We sought to identify which of 11 crystals that contain tantalum has a Young's modulus of 71 GPa, to within 10 GPa, by calculating the Young's modulus of one candidate at a time with GFN1-xTB in tblite 0.8.0.

The volume per atom of each candidate, as obtained in earlier calculations, appears in the table below.

```
candidate    structure  volume per atom (Å³)
TaW6              C2/m                16.592
TaW6              Fmmm                17.023
TaSi5C6             Pm                11.711
TaSi3Ge4         P-43m                22.911
HfTaSi8C10          Cm                12.012
TaWMo2Se3S5         Pm                17.771
TaW3S8            Pmm2                16.842
TaSi4C5             Cm                11.801
TaSi5C6           P31m                11.794
TaNb6           I4/mmm                18.745
TaW2MoS8         P-6m2                17.141
```

In previous work on crystals that contain tantalum, crystals with a larger volume per atom were found for the most part to have a lower Young's modulus. This observation informed the order in which candidates were examined. We began with TaW3S8, for which the Young's modulus was calculated to be 84 GPa. With the result above the target, the search moved to TaW2MoS8, whose volume per atom is larger at 17.141 Å³, and obtained 75 GPa. As the value lies within the tolerance, this is the crystal sought, found after two runs.